Using PBEsol in VASP, the band gap of BaNaCeAsO6 (F-43m) is calculated at several values of the biaxial strain in the (001) plane until it comes to 1.83 eV, within 0.02 eV. Only the following settings can be run: -4.5, -3, -1.5 and 0 %.

Run 1 is at -4.5 %. It gives 2.10 eV. Next run: -1.5 %, which gives 1.87 eV. It was chosen because the first run used a setting at one end of the range and gave too high a value, so all remaining candidates lie on one side. The value came closer but is still short of the target, so we continue to 0 % and get 1.77 eV. Settings -1.5 % and 0 % are neighbours, and their results bracket 1.83 eV. Neither is close enough. The nearest result comes from -1.5 % (1.87 eV). Linear interpolation puts the target near -0.9 %.